Goal of this search: a volume per atom of 43.9 Å³ for Cs2HfI6 (Fm-3m), with a tolerance of 0.1 Å³. The setting varied is biaxial strain in the (110) plane. Calculations use PET-OMAD-S in UPET 0.3.1. Only a limited set of settings is available. It consists of 0, +1, +2 and +3 %.

First try: 0 %. This gives 42.2 Å³. Here the result is too low. It is known that stretching a crystal usually gives it more volume. Following this, we try +2 %. It yields 43.6 Å³. That step went the right way, but not far enough. So +3 %, further on, comes next. It gives 44.3 Å³. At this point the search stops. Neither +2 % nor +3 % is within the tolerance, although 43.9 Å³ lies between their results. The two are neighbours. Closest is +2 %, with 43.6 Å³. Interpolating linearly gives about +2.4 % for the target.